### Finding the biaxial strain in the (10-10) plane that gives La2SeO2 (P-3m1) a chosen volume per atom

Calculations with PBEsol in SIESTA are used to find the biaxial strain in the (10-10) plane at which the volume per atom of La2SeO2 (P-3m1) comes to 20.40 Å³, within 0.02 Å³. For this question the available settings are -0.5, 0, +0.5 and +1 %. No other values can be computed.

The search starts at 0 %, with a result of 20.22 Å³. Here the value is too low, and stretching a crystal usually gives it more volume. This points to +0.5 % as the next setting, which yields 20.33 Å³. The last two results, joined by a straight line, reach the target at about +0.82 %. A run at +1 %, the nearest setting, gives 20.45 Å³. Neither of the adjacent settings +0.5 % and +1 % gives a result within the tolerance, although the target of 20.40 Å³ lies between them. The nearer one is +1 %, with 20.45 Å³. If the result varied linearly between them, the target would be reached at about +0.79 %.